# Dependence of the lattice parameter a of CuCl (zinc blende) on share of Cl replaced by Br

We sought the share of Cl replaced by Br at which the lattice parameter a of CuCl (zinc blende) reaches 5.52 Å, within 0.01 Å, using PET-OMAD-S+D3(BJ) calculations in UPET 0.3.1. Only the settings 0, 25, 50, 75 and 100 % can be computed.

A first calculation at 25 % yielded 5.30 Å. The value was too low, but one run cannot show the direction. We therefore ran a second calculation at 0 % and obtained 5.23 Å. The direction of the last step was wrong. A run on the other side, at 50 %, gave 5.37 Å. Since the last step moved toward the target without reaching it, we went on to 100 %. This gave 5.52 Å. This lies within the tolerance of the target value. No further runs are needed.

The runs described in this section are listed below in the order of execution.

```
share replaced (%)  a (Å)
25                   5.30
0                    5.23
50                   5.37
100                  5.52
```